# Finding the biaxial strain in the (001) plane that gives HfO2 (P4_2/nmc) a target volume per atom

For HfO2 (P4_2/nmc), the biaxial strain in the (001) plane is varied until the volume per atom reaches 10.71 Å³ within 0.03 Å³. Each run is a PBEsol calculation in VASP. No values are stored for settings other than -3, -2, -1 and 0 %.

The search opens with a run at -3 %, which gives 10.31 Å³. It is known that stretching a crystal usually gives it more volume. With the current value too low, the next setting is -2 %, and it gives 10.46 Å³.

A linear estimate from the previous two runs gives about -0.3 %. Next comes 0 %, the nearest available setting, with 10.79 Å³. The runs at -2 % and 0 % enclose the target. At -1 %, between them, the result is 10.62 Å³. No setting meets the tolerance. The target of 10.71 Å³ lies between the results for -1 % and 0 %, which are neighbouring settings, but neither is close enough. The closer one is 0 %, with 10.79 Å³. A straight line between the two results reaches the target at about -0.5 %.